For Cu2WSe2S2 (Fmm2), the aim is a band gap of 1.922 eV within 0.040 eV. The pressure is varied, and each setting is calculated with HSEsol in VASP. Before these calculations, all structures were relaxed with PBE+D3(BJ). We were able to run the calculations at 0, 2, 4 and 6 GPa, and at no other settings.

The first run, at 2 GPa, gives 1.628 eV. This is too low, and a single run does not show which way to go. A second run at 0 GPa gives 1.898 eV. This is within the tolerance, and the search ends with two runs in total.